For SrF2 (fluorite), we search for the pressure that gives an elastic constant C12 of 97.46 GPa within 3.00 GPa. The calculations use PET-OMAD-S in UPET 0.3.1. The available settings are 0, 3, 6 and 12 GPa, and no others.

The search begins at 0 GPa, where the result is 47.17 GPa. A first result below the target at the outermost setting leaves only one direction open. The search therefore turns to 6 GPa and finds 70.12 GPa. Drawing a straight line through the last two results, we expect the target at about 13.1 GPa. The nearest setting, 12 GPa, yields 99.04 GPa. This value, 99.04 GPa at 12 GPa, falls within the tolerance, so three runs suffice to reach 97.46 GPa.